Calculations with rev-vdW-DF2, performed in VASP 6.6.1, are used to find the pressure that brings the lattice parameter c of Si7GeC6 (R3m) to 61.7767 Å within 0.0800 Å. The set of settings for which runs are possible is limited to 0, 1.5, 3 and 6 GPa.

The first calculation, at 1.5 GPa, gives 61.4702 Å. Because pressure usually shortens the lattice parameters, and the current value is too low, the search was moved to 0 GPa. There, 61.7732 Å was obtained. Since the deviation from 61.7767 Å is within the tolerance, this setting was accepted and the search was terminated after two runs.